## Finding the strain along [001] under uniaxial stress that gives In2TeS (Fmmm) a chosen density

For In2TeS (Fmmm), I searched for the strain along [001] under uniaxial stress that gives a density of 5.40 g/cm³ within 0.01 g/cm³, using calculations with r2SCAN in VASP 6.6.1. I could only run the calculations at -1.6, -0.8, 0, +0.8 and +1.6 %.

The first calculation was at 0 %, and the result was 5.35 g/cm³. Because stretching a crystal usually lowers its density, and my value was too low, I tried -0.8 % next and obtained 5.38 g/cm³.

A straight line through the last two runs reaches the target at about -1.33 %. The nearest setting I could use was -1.6 %, and it gave 5.40 g/cm³. The result is within the tolerance, which ended the search after three runs.